### Finding the pressure at which AgW3 (P2/m) reaches a set lattice parameter c

At which pressure does the lattice parameter c of AgW3 (P2/m) reach 5.3597 Å, within 0.0040 Å? We answer this with MACE-MPA-0 calculations in MACE. Only the settings 0, 2.5, 5 and 7.5 GPa are available, so the search is limited to these values.

First setting: 0 GPa. Result: 5.4403 Å. Because pressure usually shortens the lattice parameters and the current value is too high, the next setting to try is 5 GPa. This yields 5.3842 Å. A linear estimate based on the last two runs gives 7.2 GPa. Next is 7.5 GPa, the closest available setting, with a result of 5.3600 Å. That is within the tolerance, and the search ends after three runs.